# Finding the biaxial strain in the (001) plane that gives Cs3TiF7 (P4/mbm) a chosen strain normal to the plane

The aim is to find the biaxial strain in the (001) plane at which Cs3TiF7 (P4/mbm) has a strain normal to the plane of 1.12 %, within 0.20 %. Method: PBE in Quantum ESPRESSO. The search is limited to -2.4, -1.2, +1.2 and +2.4 %, as runs at other settings are not possible.

The first run, at +1.2 %, gives -1.02 %. The value so far is too low. Since a crystal that is stretched in a plane usually gets thinner across it, the next setting is -1.2 %. It gives 1.06 %. That result is close enough to 1.12 %. The search stops after two runs.